Which of 12 crystals of space group Cc has a band gap of 1.6 eV, within 0.1 eV? We calculate the band gap for one candidate at a time with PBEsol in GPAW. Below, the candidates are listed with their known mean atomic mass.

| candidate | mean atomic mass (u) |
|---|---|
| BaSeS | 82.79 |
| AlB2N3 | 15.10 |
| VPO5 | 23.13 |
| LiSbSeS | 59.93 |
| BiSbSe3 | 113.53 |
| AlIn2Sb3 | 103.65 |
| Cu2GeTe3 | 97.09 |
| ScAlAsP | 44.46 |
| Cu2GeSe3 | 72.77 |
| Al2AsP | 39.96 |
| Cu2GeS3 | 49.32 |
| ScAgSeS | 65.96 |

Within crystals of space group Cc, earlier results show that the band gap is mostly smaller when the mean atomic mass is higher. Candidates are chosen with this in mind. First we calculate BaSeS: the band gap is 0.9 eV. Since the value is below the target, the next choice is LiSbSeS, whose mean atomic mass is lower at 59.93 u. The result is 0.0 eV. LiSbSeS went the wrong way relative to the target. The mean atomic mass does not tell the whole story, so the search continues. We need a higher value and therefore a lower mean atomic mass. The next candidate, AlB2N3 (15.10 u), yields 3.2 eV. Drawing a straight line through the last two results gives a mean atomic mass of about 37.51 u for the target. Next, then, is Al2AsP (39.96 u), with 1.3 eV. The result falls short of the target. We pick a crystal with a lower mean atomic mass, VPO5 at 23.13 u, and obtain 1.7 eV. The search ends with this crystal, which meets the target after five runs.